**Which of the point defects in crystals that contain phosphorus has the wanted change in volume per atom**

The task is to find which of 8 point defects in crystals that contain phosphorus has a change in volume per atom of 2.1 %, within 0.1 %. The change in volume per atom is calculated for one candidate at a time, with PBEsol+D3 in GPAW 26.7.0.

We begin from the distances to the site's neighbours obtained in earlier calculations, shown for each candidate in the table that follows.

| candidate | crystal structure | defect | mean distance to neighbours (Å) |
|---|---|---|---|
| Ga2In4As3P3 | P3m1 | 16.7% Se | 2.5565 |
| Al2Ga2Sb2AsP | Pm | 25% Si | 2.5223 |
| AlGa3P4 | P-43m | 8.33% Hg | 2.4832 |
| LiHgP | R3m | In-doped, +3% biaxial strain in the (111) plane, cell of 24 atoms | 2.6369 |
| Al2AsP | R3m | 14.3% Ge, −1.2% biaxial strain in the (0001) plane | 2.4262 |
| GaB2P3 | Cmc2_1 | 25% Si | 2.2258 |
| AlGa2InP4 | Cm | 12.5% Ge | 2.4061 |
| Al2BAsP2 | I-4m2 | Si-doped, cell of 30 atoms | 2.3556 |

Earlier results for point defects in crystals that contain phosphorus show that those with a larger distance to the site's neighbours mostly have a smaller change in volume per atom, and we use this to guide the choice of the next candidate.

For the first candidate, In-doped LiHgP, the calculation gives 0.5 %. That is too low, so the next candidate should have a smaller distance to the site's neighbours: Ga2In4As3P3 with 16.7% Se, with 2.5565 Å, which gives 2.2 %. This crystal satisfies the target of 2.1 %, which ends the search.